## A crystal with a set minimum direct gap among crystals that contain silicon

Goal: among 15 crystals that contain silicon, one with a minimum direct gap of 4.016 eV, within 0.200 eV. Candidates run one by one with HSE06@PBE in GPAW 26.7.0. Structures were relaxed beforehand with PBE.

Candidates and their known mean atomic mass:

\begin{tabular}{lrr}
\hline
candidate & structure & mean atomic mass (u) \\
\hline
SiSn & zinc blende & 73 \\
SiO2 & I-4 & 20 \\
SiGe5N8 & F-43m & 36 \\
ZrSi2O6 & C222 & 27 \\
SiC7 & P-43m & 14 \\
ZrSi5C6 & P31m & 25 \\
ZrSiO4 & I-4m2 & 31 \\
In2SiGeO7 & Cm & 40 \\
Si2PbN4 & I-42d & 46 \\
Si3Ge3N8 & R3 & 30 \\
Ag2Si2O5 & P2 & 39 \\
Zr3Si3N8 & R-3m & 34 \\
Si3Ge2 & C2/m & 46 \\
Si2GeN4 & R3m & 26 \\
HfSi2GeO8 & R3m & 36 \\
\hline
\end{tabular}

Earlier results for crystals that contain silicon show that those with a higher mean atomic mass mostly have a smaller minimum direct gap. This guides the choice.

1. The first candidate, Si3Ge2, gives 1.383 eV.
2. That is too low, so the next candidate has a lower mean atomic mass: ZrSi2O6, with 27 u. It gives 6.960 eV.
3. This is too high, so a crystal with a higher mean atomic mass is taken next: In2SiGeO7, whose mean atomic mass is 40 u. It gives 3.957 eV.

That meets the target. The search ends with this crystal after three runs.